I wanted to find the biaxial strain in the (111) plane at which ZnO (zinc blende) had a strain normal to the plane of 1.5 %, to within 0.1 %, and ran RPBE calculations in VASP to find it. Runs were possible at -2, -1, +1 and +2 % and at no other settings.

My first run was at +2 %. It gave -1.4 %. Since a crystal that is stretched in a plane usually gets thinner across it and the current value was too low, the next run went to +1 %. That run gave -0.7 %. Drawing a straight line through the last two results put the target at roughly -2.1 %, so I ran the closest available setting, -2 %. It gave 1.5 %. The result was within the tolerance, which ended the search after three runs.